We determine, with TPSS calculations in VASP, the biaxial strain in the (010) plane that brings the density of states near the Fermi level of TiWO4 (Cmmm) to 0.596 states/eV per atom within 0.005 states/eV per atom. All calculations start from structures relaxed with PBEsol. The available settings are limited to 0, +1, +2 and +3 %.

We start at 0 %, which gives 0.584 states/eV per atom.

With the extreme setting already giving too low a value, only settings in one direction are left to test. Next is +1 %, with a result of 0.610 states/eV per atom.

Since 0.596 states/eV per atom falls between the results for the neighbouring settings 0 % and +1 %, and neither result is within the tolerance, no setting is accepted. The closest is 0 %, with 0.584 states/eV per atom. A straight line through both results meets the target at about +0.5 %.